The aim is to find the share of O replaced by H at which the lattice parameter a of ZnO (rock salt) reaches 4.2075 Å, to within 0.0050 Å. Calculations with PBE+U in VASP are used for this. The choice of setting is confined to 0, 6.25, 12.5 and 25 %.

A first run at 0 % yields 4.1927 Å. The search began at one end of the range, where the value came out too low. Moving to the only side left, 6.25 % gives 4.2186 Å. No setting meets the target. 0 % and 6.25 % are neighbours, and 4.2075 Å lies between their results, but neither is within the tolerance. The closest is 6.25 %, at 4.2186 Å. A straight line between the two reaches 4.2075 Å at about 3.6 %.